At what biaxial strain in the (0001) plane does the strain normal to the plane of Si3SnC2 (P3m1) reach 0.608 %, to within 0.090 %? We answer this with calculations using PBE in the unnamed plane-wave code. Runs are available at -2.4, -1.2, +1.2 and +2.4 % only, so the answer must be sought among these settings.

At +1.2 % the calculation gives -0.416 %. As the current value is too low and a crystal that is stretched in a plane usually gets thinner across it, the search moves to -1.2 %. This gives 0.550 %. This meets the target of 0.608 % within the tolerance, and the search ends after two runs.